Calculations with PBEsol+D3(BJ) in SIESTA were used to find the strain along [111] under uniaxial stress that brought the volume per atom of MgO (rock salt) to 9.07 Å³, within 0.02 Å³. Only the settings -3, -1.5, 0, +1.5 and +3 % were available for runs.

The series began at −1.5 %, with a result of 9.17 Å³.

So far the result was too high. It is known that stretching a crystal usually gives it more volume. On that basis −3 % was chosen next. It gave 9.08 Å³.

The result lay within the tolerance, so the search stopped there.